# Screening crystals that contain magnesium for a target effective hole mass

Search among 12 crystals that contain magnesium for an effective hole mass of 2.53 mₑ (tolerance 0.05 mₑ). Each candidate run separately, GLLB-SC in GPAW. Relaxation was done separately, with r2SCAN.

Known values of band gap from previous calculations, per candidate:

```
candidate,structure,band gap (eV)
MgCd3HgSe5,Cm,1.350
Mg2ZnCdSeS3,Cm,3.762
MgPbTeSe,P3m1,1.798
MgZn3Se4,P3m1,2.595
Mg3Zn2CdSe3S3,P31m,3.186
Mg5ZnO6,P31m,6.095
MgZnCdTeSe2,Cmc2_1,2.091
MgTiSe3,R-3,0.978
MgHgS2,R3m,1.830
Mg2Zn2Cd4Te5Se3,Pm,1.502
Mg2Ge,antifluorite,0.511
MgO,P4_2/mnm,7.123
```

Previous results for crystals that contain magnesium: larger band gap, mostly larger effective hole mass. Used to order the candidates. Run 1, Mg2Ge: effective hole mass 0.21 mₑ. This is too low, so the next candidate has a larger band gap: MgO, with 7.123 eV. It gives 2.54 mₑ. That meets the target of 2.53 mₑ, so this crystal is the one looked for. Stopped after two runs.